## Maximum zone-centre phonon frequency without LO shift across a set of crystals that contain indium

We search 10 crystals that contain indium for a maximum zone-centre phonon frequency without LO shift of 599 cm⁻¹, within 10 cm⁻¹, calculating one candidate at a time with PBEsol in the unnamed plane-wave code. For each candidate, the bulk modulus from earlier calculations is given in the table.

| candidate | structure | bulk modulus (GPa) |
|---|---|---|
| Sc4InN5 | C2/m | 205 |
| Sc6InN7 | C2/m | 208 |
| In2BSb3 | Imm2 | 54 |
| Ti2InCu | I4/mmm | 123 |
| NaIn2TlC2 | P-6m2 | 51 |
| In2SbP | P-4m2 | 53 |
| InAg6Sn | P-6m2 | 103 |
| AlGaInP3 | Imm2 | 79 |
| Sc3InN4 | R-3m | 205 |
| InSb2BrO4 | P4/mmm | 82 |

Since earlier results for crystals that contain indium mostly pair a higher bulk modulus with a higher maximum zone-centre phonon frequency without LO shift, the candidates are chosen accordingly.

We start with InAg6Sn, which gives 167 cm⁻¹. Below the target, the search moves to a higher bulk modulus and takes Sc6InN7 (208 GPa). This gives 623 cm⁻¹. The result exceeds the target. The next candidate therefore has a lower bulk modulus: Sc4InN5 (205 GPa), which gives 595 cm⁻¹. The target of 599 cm⁻¹ is met by Sc4InN5, with 595 cm⁻¹. The search took three runs.